Here is our question. At which pressure does the change in volume per atom of VReTe3S (P3m1) reach -4.81 %, within 0.30 %? We answer it with r2SCAN+D3(BJ) calculations in GPAW. Keep in mind that only a few settings are available. They are 1, 2, 3 and 4 GPa.

First we try 4 GPa. We obtain -8.46 %.

A result that is too low at the outermost setting leaves only one direction open. The subsequent run therefore used 2 GPa, for which the value was -5.01 %.

This value lies within the tolerance. The search ends after two runs.